The aim is to find, among 14 crystals of space group P4mm, a crystal whose formation energy is -1.1996 eV/atom to within 0.0600 eV/atom. Candidates are calculated one after another using rev-vdW-DF2 in VASP 6.6.1. Earlier calculations provide the mean nearest-neighbour distance for every candidate, as given in the following table.

| candidate | mean nearest-neighbour distance (Å) |
|---|---|
| Au2Rh2CS | 2.1857 |
| MgCu3O4 | 1.9515 |
| CoNiBi2O6 | 1.9827 |
| Mg4Te3Se | 2.7697 |
| Hf3Nb3CN5 | 2.2137 |
| GeSnTe2 | 2.9865 |
| CdCuSnO3 | 2.1138 |
| Mn2GePbO6 | 1.9303 |
| CdGeO2 | 2.1182 |
| Cd2CuSn3O6 | 2.1674 |
| Fe2SeI2O | 2.4136 |
| Mg2CdCuO4 | 2.0510 |
| Al2CuAg | 2.6818 |
| Ni2Ir2SiGe | 2.3658 |

For crystals of space group P4mm, previous results indicate that the formation energy is mostly higher where the mean nearest-neighbour distance is larger. The choice of candidates is guided accordingly.

Calculation begins with CdGeO2, which gives -0.9684 eV/atom. Since the value exceeds the target, the next candidate has a smaller mean nearest-neighbour distance. This is CoNiBi2O6 (1.9827 Å), which yields -1.1615 eV/atom. This crystal therefore meets the requirement, and the search concludes after two runs.